## Tuning the lattice parameter a of ZnSn2Pb3S6 (P4mm) by pressure

At which pressure does the lattice parameter a of ZnSn2Pb3S6 (P4mm) reach 4.072 Å, within 0.002 Å? This was determined by PBEsol calculations in VASP. The setting may take the values 0, 0.5, 1 and 1.5 GPa and no others.

Starting at 1 GPa, the calculation returns 4.060 Å. The result up to this point is too low. Given that pressure usually shortens the lattice parameters, the setting 0 GPa is taken next, and it gives 4.084 Å. According to a straight line through the last two values, the target should be met at roughly 0.50 GPa. The run at 0.5 GPa, the nearest setting available, gives 4.072 Å. This agrees with the target of 4.072 Å within the tolerance, and the search ends after three runs.